This search asks which biaxial strain in the (0001) plane gives MgZnSn2O6 (R3) a minimum direct gap of 2.13 eV, to within 0.01 eV. Each step is a PBE calculation in SIESTA 5.4.2. We take the structures as relaxed with PBEsol and do not relax them again. We can compute the crystal only at -1.5, -0.75, 0, +0.75 and +1.5 %.

The first run, at 0 %, gives 2.17 eV. That is too high, and one run does not show which way to go, so we try −1.5 %. It gives 2.28 eV. A straight line through the last two runs reaches the target at about +0.55 %. The nearest available setting is +0.75 %, and it gives 2.10 eV. Neither 0 % nor +0.75 % hits the target within the tolerance, although these neighbouring settings bracket 2.13 eV. The closest result belongs to +0.75 %, at 2.10 eV. Drawing a straight line between the two gives an estimate of about +0.43 % for where the target lies.